# Worked example: which strain along [0001] under uniaxial stress yields the wanted minimum direct gap for Mg2Ti3O8 (P6_3mc)

Problem: at which strain along [0001] under uniaxial stress does the minimum direct gap of Mg2Ti3O8 (P6_3mc) reach 2.892 eV, within 0.004 eV? We answer this with calculations using PBEsol in Quantum ESPRESSO. Only the settings -1.5, -0.75, 0, +0.75 and +1.5 % are available for the calculations.

Start with a run at 0 %. This gives 2.871 eV.
That is too low. A single point does not show the trend. A run at +0.75 % gives 2.848 eV.
From the last two points, a straight line predicts the target at roughly -0.68 %. We choose -0.75 %, which is closest. The result is 2.892 eV.
The tolerance is met. The search took three runs.